Finding a crystal with a chosen ionisation energy among films that contain calcium

Which of these 14 films that contain calcium has an ionisation energy of 3.2 eV, within 0.2 eV? We calculate the ionisation energy with HSE06@PBE in GPAW 26.7.0, one candidate at a time. Before these calculations, the structures had been relaxed with PBE, which is not the method used for the values here.

Earlier calculations provide the band gap for all candidates, listed here.

```json
[
  {"candidate": "BaSr2CaO4(11-20)", "crystal structure": "–", "film": "8 Å, Ca at the surface", "band gap (eV)": 3.27},
  {"candidate": "CaZn2As2(10-11)", "crystal structure": "P-3m1", "film": "6.4 Å", "band gap (eV)": 1.63},
  {"candidate": "BaCa2F6(010)", "crystal structure": "Immm", "film": "11.7 Å", "band gap (eV)": 7.30},
  {"candidate": "BaCaCl4(110)", "crystal structure": "–", "film": "10 Å, Ca at the surface", "band gap (eV)": 5.65},
  {"candidate": "Ca3Se2S(11-20)", "crystal structure": "P-6m2", "film": "10.2 Å", "band gap (eV)": 3.15},
  {"candidate": "Ca2NF(11-20)", "crystal structure": "R-3m", "film": "7.1 Å", "band gap (eV)": 1.80},
  {"candidate": "CaMgF4(010)", "crystal structure": "Cmmm", "film": "10.7 Å", "band gap (eV)": 7.78},
  {"candidate": "KCaCO3F(11-20)", "crystal structure": "P-6m2", "film": "5.2 Å", "band gap (eV)": 5.53},
  {"candidate": "CaMgC4(010)", "crystal structure": "Cm", "film": "5.5 Å", "band gap (eV)": 3.68},
  {"candidate": "CaZnF4(001)", "crystal structure": "I4_1/a", "film": "11.2 Å", "band gap (eV)": 7.30},
  {"candidate": "CaSe(001)", "crystal structure": "rock salt", "film": "11.9 Å", "band gap (eV)": 3.38},
  {"candidate": "CaLiAs(10-10)", "crystal structure": "P-62m", "film": "12.4 Å", "band gap (eV)": 1.39},
  {"candidate": "SrCaBr4(11-20)", "crystal structure": "R-3m", "film": "5.2 Å", "band gap (eV)": 5.00},
  {"candidate": "CaMgS2(001)", "crystal structure": "–", "film": "10 Å, Ca at the surface", "band gap (eV)": 3.90}
]
```

Earlier results for films that contain calcium suggest a trend: a larger band gap usually comes with a higher ionisation energy. The choice of candidates follows this trend.

Our first calculation is for Ca3Se2S(11-20), with a result of 5.2 eV. That is too high, so we turn to a crystal with a smaller band gap: CaLiAs(10-10), with 1.39 eV. It gives 3.3 eV. This crystal is the one we were looking for, since its result lies within the tolerance of the target.